### SnO2 (rutile): adjusting biaxial strain in the (001) plane to reach a set minimum optical phonon frequency

Runs with MACE-MPA-0 in MACE 0.3.16 search for the biaxial strain in the (001) plane that brings the minimum optical phonon frequency of SnO2 (rutile) to 120.19 cm⁻¹, within 1.00 cm⁻¹. At 0, +1, +2 and +3 % a run is possible, and at no other setting.

The first run, at 0 %, gives 112.30 cm⁻¹. Already at an end of the range, the first run gave a value that is too low. That leaves settings on one side only. Next is +2 %, which gives 127.49 cm⁻¹. By a linear estimate, the target lies near +1.0 %. The next run uses the nearest setting, +1 %, and returns 120.71 cm⁻¹. Close enough to 120.19 cm⁻¹. The search stops after three runs.

Every run mentioned so far is collected in the following table, first to last.

```json
[
  {"strain (%)": 0, "min. optical phonon at Γ (cm⁻¹)": 112.30},
  {"strain (%)": 2, "min. optical phonon at Γ (cm⁻¹)": 127.49},
  {"strain (%)": 1, "min. optical phonon at Γ (cm⁻¹)": 120.71}
]
```